LDA calculations in GPAW are used to find the biaxial strain in the (100) plane at which HfSeS (P2/m) has a density of 7.50 g/cm³, to within 0.04 g/cm³. Calculations can be done at -3, -1.5, 0, +1.5 and +3 % only.

At 0 % the calculation gives 7.29 g/cm³. The last result is too low, and stretching a crystal usually lowers its density. The next run therefore uses -3 % and gives 7.66 g/cm³.

On a straight line through the last two runs, the target falls at about -1.7 %. The run at -1.5 %, closest to that, gives 7.48 g/cm³. That is near enough to 7.50 g/cm³, so the search ends after three runs.